For Pd (hcp), the density should reach 12.27 g/cm³, give or take 0.02 g/cm³. The setting varied is the biaxial strain in the (10-10) plane, and each run uses PBEsol in VASP. Runs are available only at the following settings: -2, -1, 0, +1 and +2 %.

The first calculation is done at 0 % and comes out at 12.10 g/cm³. At this point the value is too low. We know that stretching a crystal usually lowers its density. Following that, the next choice is -1 %, and the result is 12.19 g/cm³. A linear estimate based on the last two runs suggests -1.9 %. Since -2 % is the nearest setting available, that is where the next run goes. It gives 12.26 g/cm³. This result is close enough to the target of 12.27 g/cm³, and the search stops after three runs.